The question here is at which pressure the change in volume per atom of GeSb2Se4 (I-4m2) reaches −8.2 %, within 0.4 %. I answered it with PBEsol calculations in Quantum ESPRESSO 7.5. Keep in mind that we can run it at 2, 4, 6 and 8 GPa, and at no other setting.

The first setting tried was 8 GPa, and it gave −10.4 %.

Next comes 6 GPa, with a result of −8.3 %. The reason for this choice is that the first run, at an end of the available settings, gave a value that was too low, which leaves only one side open.

This result is close enough to −8.2 %, so no further runs are needed. The search took two runs in total.